## Selecting a crystal by effective electron mass among crystals that contain oxygen

Question: which of the 12 crystals that contain oxygen has an effective electron mass of 0.26 mₑ, within 0.03 mₑ? The effective electron mass is calculated with PBEsol in the unnamed code, one candidate at a time. Band gap of the candidates, from earlier calculations:

| candidate | band gap (eV) |
|---|---|
| Y2O3 (P-3m1) | 4.134 |
| Si4GeSnO12 (C222) | 3.622 |
| Sb2O5 (P2_1/c) | 0.436 |
| YAl2InO6 (Cm) | 2.641 |
| ZnGeO2 (R-3m) | 0.346 |
| Mg2ZnCdO4 (Pm) | 1.175 |
| BaPdO3 (P6_3/mmc) | 1.378 |
| Sc2SiSnO7 (Cm) | 3.971 |
| MgZn4O5 (Cm) | 1.047 |
| ZrHfPb2O6 (Fm-3m) | 2.358 |
| LaMg2TaO6 (C2/m) | 3.105 |
| TaVMoO8 (Cm) | 1.070 |

Earlier results for crystals that contain oxygen show that those with a larger band gap mostly have a larger effective electron mass. This guides the choice among the candidates. Starting with YAl2InO6, the effective electron mass comes out as 0.32 mₑ. Too high, so a crystal with a smaller band gap is next: ZrHfPb2O6, with band gap 2.358 eV. It gives 0.26 mₑ. This crystal is the one sought, and the search ends.